### HfCo2Si2 (I4/mmm): pressure required for a given lattice parameter a

This report covers a search for the pressure that gives HfCo2Si2 (I4/mmm) a lattice parameter a of 3.6641 Å within 0.0020 Å, based on PBEsol calculations in Quantum ESPRESSO. Only 0, 2, 4 and 6 GPa are available as settings for the runs.

Starting at 0 GPa, the result is 3.6872 Å.
The result so far is too high, and pressure usually shortens the lattice parameters. On that basis the search continues with 2 GPa, which returns 3.6753 Å.
By a linear estimate the target lies at about 3.9 GPa. The nearest setting, 4 GPa, is run next and gives 3.6637 Å.
That meets the target of 3.6641 Å within the set tolerance, so no further runs are needed.

The following table records each of the runs above in the sequence in which they were made.

| pressure (GPa) | a (Å) |
|---|---|
| 0 | 3.6872 |
| 2 | 3.6753 |
| 4 | 3.6637 |